The question is at which thickness of a film with (11-20) faces the mean nearest-neighbour distance of BN (wurtzite) reaches 1.520 Å, within 0.003 Å. I approached it with PET-OMat-S calculations in UPET. The available settings are limited to 3.8, 6.4, 8.9 and 11.5 Å, so the answer has to be taken from among these.

At 6.4 Å, the calculation gives 1.495 Å. The value is below the target. Since one point does not indicate the direction, I tried 11.5 Å next, which gave 1.521 Å. This lies within the tolerance, so the search ends here.